## Finding a crystal with a target longitudinal speed of sound among crystals of space group C2/m

Here we search among 11 crystals of space group C2/m for a crystal with a longitudinal speed of sound of 7.91 km/s, give or take 0.20 km/s. Each candidate is calculated separately with SevenNet-0 in SevenNet 0.13.0. Before we start, it helps to look at what earlier calculations tell us. The following table gives the mean nearest-neighbour distance for each candidate.

| candidate | mean nearest-neighbour distance (Å) |
|---|---|
| Ba2SiN2Cl2 | 2.3987 |
| HfSi2GeO8 | 1.8356 |
| Co2NiRuSi8 | 2.3159 |
| Zr3Ti2NbN6 | 2.1864 |
| Mg5Sn2O7 | 2.0670 |
| Ti3CrN4 | 2.0887 |
| Ni2Pt3Ru | 2.6466 |
| LuNiAg2O4 | 2.0797 |
| NbRe2Mo | 2.7313 |
| NiBi2 | 2.7223 |
| SiGeSn2O8 | 1.8835 |

We can let earlier results guide the search. Among crystals of space group C2/m, those with a larger mean nearest-neighbour distance have mostly shown a lower longitudinal speed of sound.

For LuNiAg2O4, the first candidate, the result is 4.19 km/s.

This is too low, so we next try a crystal with a smaller mean nearest-neighbour distance: HfSi2GeO8, whose mean nearest-neighbour distance is 1.8356 Å. It gives 8.18 km/s.

A linear estimate from the last two results gives a mean nearest-neighbour distance of about 1.8521 Å. The closest remaining candidate is SiGeSn2O8, at 1.8835 Å. The result is 7.72 km/s.

Since this result falls within the tolerance, we have found the crystal that matches 7.91 km/s, after three runs.